**Worked example: the pressure at which RbBr (rock salt) reaches a given minimum direct gap**

We wish to know the pressure at which the minimum direct gap of RbBr (rock salt) comes to 4.889 eV, give or take 0.010 eV. Calculations with r2SCAN, carried out in VASP, will settle the question. We are restricted to the settings 0, 0.5, 1 and 2 GPa, since runs are possible at these and at no others.

At 2 GPa the calculation gives 5.183 eV. The opening run, at an extreme setting, gave too high a value. That leaves settings on a single side. Next is 1 GPa, with a result of 5.048 eV. The straight line through the last pair of points crosses the target at about -0.18 GPa, so the next run is at 0 GPa, the nearest setting. It yields 4.887 eV. This meets the target of 4.889 eV within the tolerance, and the search ends after three runs.